This search covers 15 films with (010) faces. It seeks an ionisation energy of 6.28 eV (tolerance 0.06 eV) and calculates it with r2SCAN in VASP for one candidate at a time. Candidates and their band gap, known from earlier calculations:

| candidate | crystal structure | film | band gap (eV) |
|---|---|---|---|
| In5AsP3N(010) | Imm2 | 8.2 Å | 0.578 |
| CsGeBr2Cl(010) | Cm | 16.0 Å | 2.639 |
| Li3Al2GaO6(010) | C2/m | 12.8 Å | 4.179 |
| ZnCdSeS(010) | Pmc2_1 | 21.1 Å | 1.738 |
| La3SiI5(010) | P-1 | 8.7 Å | 0.678 |
| Al2GaAsP2(010) | Imm2 | 9.8 Å | 1.194 |
| Sc2GeTe3Se(010) | Imm2 | 5.8 Å | 0.666 |
| Al4GaAsP4(010) | Cm | 5.8 Å | 0.702 |
| HfO2(010) | Pca2_1 | 5.0 Å | 4.055 |
| Al2GaInSbAs3(010) | Cm | 10.4 Å | 1.085 |
| In3BiS6(010) | P2_1/m | 3.9 Å | 2.258 |
| Al2GaInSb4(010) | Cm | 4.4 Å | 1.474 |
| TaAsO(010) | P2_1/c | 5.6 Å | 0.299 |
| LiInSe2(010) | Pna2_1 | 12.6 Å | 2.308 |
| Al3AsPN(010) | Imm2 | 5.5 Å | 0.243 |

The choice is guided by earlier results for films with (010) faces: where the band gap is larger, the ionisation energy is mostly higher as well. TaAsO(010) is run first and yields 4.86 eV. Too low, so next is LiInSe2(010), with its larger band gap (2.308 eV). It comes out at 6.31 eV. This is the crystal that was sought, and the search ends.